At which strain along [001] under uniaxial stress does the mean nearest-neighbour distance of FeW (Cmmm) reach 2.595 Å, within 0.002 Å? We answer this with PBEsol calculations in VASP. The choice of settings is limited to -2, -1, 0, +1 and +2 %.

Starting at 0 % gives 2.571 Å.

It is known that stretching a crystal usually moves its atoms apart. The value so far is too low, so the next run uses +1 %, with a result of 2.583 Å.

The last two runs define a line that meets the target near +2.0 %. Running at +2 %, the nearest setting, gives 2.594 Å.

This falls within the tolerance. The search is complete after three runs.